This search covers 12 crystals that contain tantalum and looks for a density of 9.32 g/cm³ within 0.30 g/cm³, using PET-MAD-S 1.6 as implemented in UPET 0.3.1 for one candidate after another. For every candidate we already know the mean atomic mass. It is listed below.

| candidate | mean atomic mass (u) |
|---|---|
| TaNbW2Si6Ge2 (Pm) | 79.6 |
| TaSi (I-4m2) | 104.5 |
| TiTaC2 (R3m) | 63.2 |
| Hf3TaSiGe (Aem2) | 136.2 |
| TaNb7 (I4/mmm) | 103.9 |
| LiTaO3 (Cmcm) | 47.2 |
| HfTaMoC3 (P-3m1) | 81.9 |
| Hf2Ta3C5 (Immm) | 96.0 |
| Ta4MoC5 (R-3m) | 88.0 |
| Ca2YTaF12 (C222) | 36.1 |
| Ta2C (CdI2 type) | 124.6 |
| LuTa4AgO12 (P-1) | 66.6 |

For crystals that contain tantalum, earlier results show a density that is mostly higher where the mean atomic mass is higher. We let this guide which candidate to try. The first candidate is Ta2C. Its density comes out as 14.97 g/cm³. That is too high, so next we take a crystal with a lower mean atomic mass: TaNbW2Si6Ge2, whose mean atomic mass is 79.6 u. It gives 9.25 g/cm³. The result lies within the tolerance, so this crystal is the one we wanted.